### Searching among crystals that contain barium for a given transverse speed of sound

Using LDA in SIESTA, we calculate the transverse speed of sound of 12 crystals that contain barium one at a time until one reaches 2.32 km/s, within 0.07 km/s.

For reference, the table lists the volume per atom of each candidate, taken from earlier calculations.

\begin{tabular}{lrr}
\hline
candidate & structure & volume per atom (Å³) \\
\hline
BaSiO3 & cubic perovskite & 10.61 \\
Ba2NaBrO6 & Fm-3m & 13.15 \\
Ba2TiSnO6 & Fm-3m & 13.05 \\
BaMg2Bi2 & P-3m1 & 32.57 \\
BaSrScTaO6 & F-43m & 13.09 \\
Ba2CaMoO6 & Fm-3m & 14.14 \\
Ba2TaPO6 & P4/mmm & 13.06 \\
BaF2 & fluorite & 18.60 \\
K2BaS2 & P-3m1 & 30.39 \\
Ba2BiAsO6 & Fm-3m & 14.22 \\
KBa2BrO6 & Fm-3m & 14.32 \\
BaO & rock salt & 20.17 \\
\hline
\end{tabular}

To decide which candidate to try, we rely on earlier results for crystals that contain barium, in which those with a larger volume per atom mostly have a lower transverse speed of sound.

1. We start with Ba2CaMoO6 and obtain a transverse speed of sound of 3.60 km/s.
2. The value is too high. A larger volume per atom should help, so we take BaO, whose volume per atom is 20.17 Å³, and obtain 2.61 km/s.
3. That is too high, so the next candidate should have a larger volume per atom: K2BaS2, with 30.39 Å³, which gives 2.29 km/s.

This crystal satisfies the target of 2.32 km/s, which ends the search.